A target Debye temperature among crystals of three elements

We are looking among 11 crystals of three elements for one with a Debye temperature of 199.8 K, give or take 20.0 K. Each candidate is calculated separately with PBE in the unnamed code.

Here is the mean atomic mass of every candidate, which we know beforehand.

| candidate | structure | mean atomic mass (u) |
|---|---|---|
| TaSiC2 | P-4m2 | 58 |
| ZrNiF6 | Fm-3m | 33 |
| TiAlC2 | P4/mmm | 25 |
| MgCuO3 | R-3 | 27 |
| SnSiO4 | C222_1 | 35 |
| AlRu2Ge | P4/mmm | 75 |
| CdSn3Te4 | Pm-3m | 122 |
| CdSnP2 | I-42d | 73 |
| TiAlCo2 | P4/mmm | 48 |
| TaVW2 | P2/m | 150 |
| Cu4SO | P-43m | 50 |

We can use what is known for crystals of three elements. In earlier results, those with a higher mean atomic mass mostly had a lower Debye temperature, so that is how we pick.

The first candidate is AlRu2Ge, and its Debye temperature comes out as 458.6 K.

Too high, which points to a higher mean atomic mass. CdSn3Te4, at 122 u, gives 200.1 K.

This is the crystal we were after, found after two runs.